Of 12 crystals of space group R3m that contain sulfur, the aim was to identify one with a density of 11.696 g/cm³, to within 0.100 g/cm³. The density was obtained with MACE-MPA-0 in MACE 0.3.16, candidate by candidate.

The following table lists the known mean atomic mass of each candidate.

| candidate | mean atomic mass (u) |
|---|---|
| Pt3Pb2TeS | 165.6 |
| CuSiAsS | 49.7 |
| BaPbSO | 98.1 |
| EuTlSeS | 116.8 |
| Cd5Se2S3 | 81.6 |
| Zn2Hg2SeS3 | 88.4 |
| Mg4HgSe2S3 | 55.2 |
| InAuTeS | 117.9 |
| LiInS2 | 46.5 |
| Zn4CdTeS4 | 63.0 |
| Cd4HgSe2S3 | 90.4 |
| Zn3Cd2Se2S3 | 67.5 |

Earlier results for crystals of space group R3m that contain sulfur showed that those with a higher mean atomic mass mostly had a higher density, and this guided the choice of candidates.

The first candidate was Zn4CdTeS4, whose density came out as 4.520 g/cm³. The result was too low. A candidate with a higher mean atomic mass was therefore chosen, InAuTeS at 117.9 u, and it gave 6.236 g/cm³. As the result lay below the target, Pt3Pb2TeS was taken next for its higher mean atomic mass of 165.6 u, and it gave 11.658 g/cm³. With this result the crystal being looked for had been found, after three runs.